**Finding the strain along [0001] under uniaxial stress that gives TiVCN (R3m) a target Fermi velocity**

The task is to find the strain along [0001] under uniaxial stress at which TiVCN (R3m) has a Fermi velocity of 4.280 ×10⁵ m/s, to within 0.007 ×10⁵ m/s. The Fermi velocity is calculated with r2SCAN in VASP. Only the settings -1.2, 0, +1.2 and +2.4 % are available for the runs, so the answer has to be one of these.

The search begins with a run at 0 %, which gives 4.333 ×10⁵ m/s.

The value lies above the target, but from one run we cannot tell which way to move. A run at +1.2 % gives 4.282 ×10⁵ m/s.

That result is close enough to 4.280 ×10⁵ m/s, and the search stops after two runs.